Which of 12 crystals of space group P-43m that contain oxygen has a formation energy of −1.490 eV/atom, within 0.100 eV/atom? Each candidate is calculated in turn. The calculations use r2SCAN in the unnamed code.

The volume per atom of every candidate is known from earlier calculations. It is listed below.

```
candidate	volume per atom (Å³)
Ag4SO	21.568
Be4S3O	12.243
KLi7O4	9.915
K7LiO4	20.085
BeCu3O4	9.840
Hf3SnO8	11.050
ZnCd3O4	15.031
Be4Se3O	14.118
K5Li3O4	17.559
Be4Te3O	17.719
Hf3TiO8	10.721
Cu4SO	15.836
```

Earlier results cover crystals of space group P-43m that contain oxygen. In them, a higher formation energy usually accompanies a larger volume per atom. That trend guides which candidate comes next. K7LiO4 is calculated first. Its formation energy is −1.148 eV/atom. Too high. The next pick is Be4Te3O, whose volume per atom is smaller, at 17.719 Å³. The result is −0.657 eV/atom. The value for Be4Te3O lies further off than before. Other things besides the volume per atom matter. The search proceeds. Since the result exceeds the target, the next candidate is chosen with a smaller volume per atom. This is Be4Se3O, with a volume per atom of 14.118 Å³, and its calculation yields −1.165 eV/atom. The last two results define a straight line. It reaches the target at a volume per atom of roughly 11.814 Å³. Be4S3O, at 12.243 Å³, is the nearest remaining crystal. It yields −1.476 eV/atom. This is the crystal sought. The search is complete.